## Searching among films that contain potassium for a crystal with a chosen minimum direct gap

Target for this search: a minimum direct gap of 1.499 eV, within 0.100 eV, among 9 films that contain potassium. Candidates are calculated in turn with PBEsol in the unnamed plane-wave code.

From earlier calculations, mean nearest-neighbour distance is already known for each candidate:

| candidate | crystal structure | film | mean nearest-neighbour distance (Å) |
|---|---|---|---|
| K2ZnCdBi2(11-20) | P-6m2 | 7.2 Å | 2.9525 |
| KAgTe(100) | P4/nmm | 9.4 Å | 2.9421 |
| K2NaAlF6(110) | Fm-3m | 11.5 Å | 2.0291 |
| Cs3K2AgSb2(11-20) | R-3m | 9.3 Å | 3.1973 |
| K2SeBr2O5(11-20) | – | 12 Å, Se at the surface | 1.9584 |
| KAuS(100) | Cmcm | 9.4 Å | 2.5857 |
| KLaTiO4(100) | P4/nmm | 5.7 Å | 2.0827 |
| KBrO3(11-20) | R3m | 17.8 Å | 1.8913 |
| KInI2(010) | – | 12 Å, K at the surface | 3.3362 |

For films that contain potassium, earlier results indicate that minimum direct gap mostly falls where mean nearest-neighbour distance is larger. The search uses this to pick candidates.

1. The search begins with K2ZnCdBi2(11-20), which gives 0.227 eV.
2. The value lies below the target. A candidate with a smaller mean nearest-neighbour distance is needed. KAuS(100), at 2.5857 Å, gives 1.931 eV.
3. Too high. Next is KAgTe(100), whose mean nearest-neighbour distance of 2.9421 Å is larger, with a result of 0.905 eV.

With three runs completed, the search comes to an end without finding the wanted crystal. Both the results and the rule behind the search point to a mean nearest-neighbour distance between 2.5857 Å and 2.9421 Å. Among the candidates not yet computed, none has a value in that interval. The best result remains KAuS(100)'s, with 1.931 eV.